We determine at what share of Sn replaced by Si the Young's modulus of SnO2 (rutile) comes to 253.9 GPa within a tolerance of 6.0 GPa. The calculations are carried out with PET-OMAD-S in UPET 0.3.1. Only the settings 0, 25, 50, 75 and 100 % are admissible in the runs, which means that the search proceeds over these values alone.

At 100 %, the starting point of the search, the result is 492.4 GPa. The extreme setting used in the first run produced a value that was too high, which leaves only one side of the range open. The run with 50 % follows and gives 252.8 GPa. The result therefore agrees with the target of 253.9 GPa within the tolerance, and no further runs are needed.